Problem: at which pressure does the volume per atom of Al2CoRu (Heusler) reach 12.01 Å³, within 0.05 Å³? Calculations with PBEsol in Quantum ESPRESSO 7.5 answer this. At settings other than 0, 5, 10, 15 and 20 GPa, no runs are possible.

A first calculation at 10 GPa yields 11.73 Å³.

Next step: 0 GPa, chosen because the value is too low and pressure lowers the volume per atom. This run gives 12.27 Å³.

From the last two runs, a linear estimate gives about 4.8 GPa. Of the settings available, 5 GPa is nearest: 11.99 Å³.

That result is close enough to the target of 12.01 Å³, and the search stops after three runs.